**Screening crystals that contain lead by formation energy**

Using MACE with MACE-MPA-0, the formation energy is calculated for one candidate at a time, to find which of 10 crystals that contain lead has a value of -1.6273 eV/atom, within 0.1000 eV/atom.

The volume per atom of each candidate is already known from earlier calculations and is listed in the table below.

\begin{tabular}{lrr}
\hline
candidate & structure & volume per atom (Å³) \\
\hline
NaLaPb2O6 & Amm2 & 15.6 \\
Fe2Pb & P6\_3/mmc & 16.1 \\
BaAl2PbO6 & R32 & 11.7 \\
LiSnPb & P6\_3/mmc & 27.0 \\
LaInRh2Pb & I4mm & 23.6 \\
Si5Ge5Pb2 & P3m1 & 24.6 \\
Ba3LaPb2 & Immm & 43.9 \\
EuHfTiPbO6 & F-43m & 13.3 \\
Pb5Te2Se3 & R-3m & 32.2 \\
ZrNbPb2O6 & P4/mmm & 14.4 \\
\hline
\end{tabular}

For crystals that contain lead, previous calculations suggest that a larger volume per atom usually goes together with a higher formation energy. The search made use of this trend.

BaAl2PbO6 is calculated first, with a result of -2.3264 eV/atom.

The value is too low. The next choice is therefore Fe2Pb, which has a larger volume per atom of 16.1 Å³, and its result is 0.5759 eV/atom.

A straight line through the two latest results points to a volume per atom near 12.8 Å³. The remaining candidate closest to this is EuHfTiPbO6 (13.3 Å³). The calculation yields -2.9866 eV/atom.

The last two results give a straight line. The target lies at a volume per atom of about 14.4 Å³. Of the candidates left, ZrNbPb2O6 is closest (14.4 Å³). It gives -2.3083 eV/atom.

The result lies below the target, so NaLaPb2O6 is tried next, as its volume per atom is larger (15.6 Å³). It gives -1.6962 eV/atom.

Since this lies within the tolerance, this crystal is the one being searched for.